Runs with SevenNet-l3i5 in SevenNet 0.13.0 determine at which biaxial strain in the (001) plane the volume per atom of Mg2SiSnN4 (C2) comes to 12.70 Å³, within 0.03 Å³. Calculations can be run at 0, +1.2, +2.4 and +3.6 % only.

The search starts at 0 %, with a result of 12.51 Å³. The value so far is too low. Since stretching a crystal usually gives it more volume, the next run uses +1.2 %, which gives 12.68 Å³. That is close enough to the target, so the search stops here.